The aim of this series of runs is to find the biaxial strain in the (010) plane at which the band gap of LaNbPb2O6 (C2/m) reaches 2.048 eV, within 0.007 eV. Each run is a PBE calculation in VASP. Runs can be carried out at -0.5, 0, +0.5 and +1 % and at no other settings.

Starting at +1 %, the value obtained is 2.101 eV. The search began at one end of the settings, where the result turned out too high. Only one direction was left open after that, and the following run, at 0 %, gave 2.035 eV. With the target enclosed by the runs at 0 % and +1 %, the search continues at +0.5 %, a setting between them, where the result is 2.069 eV. No available setting gives a result within the tolerance of the target. The two neighbouring settings 0 % and +0.5 % bracket 2.048 eV, and the closer of them, 0 %, gives 2.035 eV. A straight line between their results would reach the target at about +0.19 %.